Screening films with (100) faces for a target electron affinity

Among 11 films with (100) faces, one with an electron affinity of 1.5 eV to within 0.1 eV is sought. Candidates are calculated one after another, using PBE in CP2K. Geometries were taken from a prior relaxation with PBEsol. The table below lists the band gap of each candidate, taken from earlier calculations.

| candidate | crystal structure | film | band gap (eV) |
|---|---|---|---|
| Y2Si3N4O3(100) | P-42_1m | 3.8 Å | 2.6 |
| AgBiTeO(100) | P4/nmm | 4.1 Å | 0.5 |
| ZnSiN2(100) | Pna2_1 | 10.5 Å | 2.2 |
| RbAuO2(100) | Cmcm | 9.4 Å | 1.1 |
| YAgTe2(100) | P-42_1m | 17.3 Å | 0.7 |
| ScTaO4(100) | Cmmm | 13.3 Å | 0.9 |
| SiGe(100) | Iba2 | 6.8 Å, H-capped | 0.6 |
| In5SbAs2P2(100) | I-4m2 | 4.3 Å | 1.1 |
| Sr2HfSnO6(100) | I4/m | 11.4 Å | 2.6 |
| Mg3Zn2O5(100) | C2/m | 4.3 Å | 0.0 |
| BaHCl(100) | P4/nmm | 4.3 Å | 3.9 |

For films with (100) faces, earlier results indicate that the electron affinity is mostly smaller where the band gap is larger. This trend is used to select the next candidate. For the first candidate, RbAuO2(100), the electron affinity comes out as 2.4 eV. Since the value exceeds the target, the search moves to a larger band gap and takes ZnSiN2(100) (2.2 eV). Its result is 3.5 eV. The value for ZnSiN2(100) runs counter to the rule of thumb and moves away from the target. Factors other than the band gap evidently contribute, and further candidates are examined. Since the value exceeds the target, the search moves to a larger band gap and takes BaHCl(100) (3.9 eV). Its result is 1.5 eV. With this result the target of 1.5 eV is met within the tolerance, and the search among the crystals ends here.